Which of the crystals that contain lanthanum has the wanted maximum zone-centre phonon frequency without LO shift

Among 13 crystals that contain lanthanum, we look for one with a maximum zone-centre phonon frequency without LO shift of 140 cm⁻¹ ± 20 cm⁻¹. Candidates are calculated one by one with PBE in VASP. Earlier calculations give the mean nearest-neighbour distance of each candidate:

| candidate | structure | mean nearest-neighbour distance (Å) |
|---|---|---|
| LaCuSeO | P4/nmm | 2.455 |
| Cs2LiLaCl6 | Fm-3m | 2.893 |
| La3Pb | Cu3Au type | 3.599 |
| NaLaSn2O6 | Fm-3m | 2.205 |
| RbKLa2Te4 | C2/m | 3.349 |
| NaCaLaI6 | P312 | 3.189 |
| La4Bi3Sb | Pm-3m | 3.314 |
| LaScAl2O6 | R32 | 1.977 |
| LaCl3 | P6_3/m | 2.957 |
| LaMg3 | Fm-3m | 3.249 |
| LaAl3Hg | I4mm | 2.773 |
| LaSb2As3 | P-6m2 | 2.962 |
| LaClO | P4/nmm | 2.661 |

The choice uses a trend from earlier results for crystals that contain lanthanum: where the mean nearest-neighbour distance is larger, the maximum zone-centre phonon frequency without LO shift is mostly lower. For LaCuSeO, the first candidate, the maximum zone-centre phonon frequency without LO shift is 422 cm⁻¹. To lower the result, the next crystal has a larger mean nearest-neighbour distance: LaSb2As3, 2.962 Å, giving 169 cm⁻¹. The value exceeds the target, so the choice moves to a larger mean nearest-neighbour distance. NaCaLaI6 (3.189 Å) gives 151 cm⁻¹. This crystal meets the target 140 cm⁻¹, and the search ends.